**Screening of crystals of space group R3 for a set elastic constant C33**

Here, 12 crystals of space group R3 are candidates, and the task is to find one whose elastic constant C33 is 300 GPa, within 10 GPa. Elastic constant C33 is calculated for each in turn with MACE-MPA-0 in MACE 0.3.16. For the candidates, earlier calculations provide the volume per atom listed here.

```
candidate      volume per atom (Å³)
TiZn2SiO6                       9.7
LiCuBi2S6                      21.7
MgSn2PbO6                      13.4
YScIn2O6                       13.4
LiTa2AgO6                      11.9
Ga2InSb3                       31.8
Cu4SiGeSn2O12                  10.5
NaLiZrMoO6                     12.1
Sc2TiSbO6                      12.5
Co3RuSi3Ge                     11.8
CoNi2TeO6                      11.0
Cr3ReSi4                       13.0
```

In earlier results for crystals of space group R3, crystals with a larger volume per atom mostly show a lower elastic constant C33, and the candidates are chosen accordingly. The search begins with YScIn2O6, which gives 199 GPa. Since the result is too low, TiZn2SiO6 is chosen for its smaller volume per atom (9.7 Å³). It gives 301 GPa. The search is complete, since this crystal's result is within the tolerance.